**Mean nearest-neighbour distance of CdGeAs4P2 (P-6m2) as a function of pressure**

Question: at which pressure does the mean nearest-neighbour distance of CdGeAs4P2 (P-6m2) reach 2.5418 Å, within 0.0050 Å? We answer this with PBE calculations in CP2K. Runs can be done at 0, 3, 6 and 12 GPa and nowhere else. Any answer has to come from one of these settings.

The search begins at 0 GPa, with a result of 2.6477 Å. The search stands at a value that is too high. It is known that pressure usually brings the atoms closer together. Following that, the next setting is 3 GPa. It gives 2.6164 Å. A straight line through the last two runs reaches the target at about 10.2 GPa. The nearest available setting is 12 GPa, which gives 2.5437 Å. That is within the tolerance of the target. The search ends here.